### How biaxial strain in the (100) plane controls the density of MnAl2Ni (P4/mmm)

The task: find the biaxial strain in the (100) plane at which the density of MnAl2Ni (P4/mmm) comes to 5.674 g/cm³, within 0.010 g/cm³. The runs use MACE-MPA-0 in MACE 0.3.16. The choice of settings is fixed. Calculations can be done at -4.5, -3, -1.5 and 0 %, and at no other values.

The search begins at 0 %, with a result of 5.502 g/cm³.

Here the result is too low. It is known that stretching a crystal usually lowers its density. Following this, we try -3 %. It yields 5.669 g/cm³.

Close enough. The target of 5.674 g/cm³ is reached, and the search ends after two runs.